Screening crystals of space group P4/nmm for a given elastic constant C44

Which of 10 crystals of space group P4/nmm has an elastic constant C44 of 39 GPa, within 3 GPa? We answer this by calculating the elastic constant C44 of one candidate after another with PET-MAD-S 1.6+D3(BJ) in UPET. The mean nearest-neighbour distance of each candidate is known from earlier calculations and is listed below.

```
candidate  mean nearest-neighbour distance (Å)
YScN2                                     2.24
KAgTe                                     3.10
BaLiTeF                                   2.71
NaAgSe                                    2.80
ZrSiSe                                    2.68
KNaSe                                     3.06
BaZnAsF                                   2.59
BaPbF4                                    2.38
NaLiSe                                    2.70
BaZnPF                                    2.54
```

The choice of candidates follows a trend from earlier results for crystals of space group P4/nmm: a larger mean nearest-neighbour distance mostly comes with a lower elastic constant C44.

As the first candidate, KAgTe has an elastic constant C44 of 10 GPa. The value is too low. We therefore turn to KNaSe, whose mean nearest-neighbour distance is smaller at 3.06 Å, and obtain 9 GPa. The result for KNaSe does not follow the expected trend and moves away from the target. The mean nearest-neighbour distance is therefore not the sole influence, and further candidates are calculated. Since the result falls short of the target, the next candidate has a smaller mean nearest-neighbour distance. This is NaAgSe (2.80 Å), which gives 12 GPa. Being below the target, the result calls for a smaller mean nearest-neighbour distance. The next candidate, BaZnAsF at 2.59 Å, gives 37 GPa. This matches the target of 39 GPa, so the search ends with this crystal.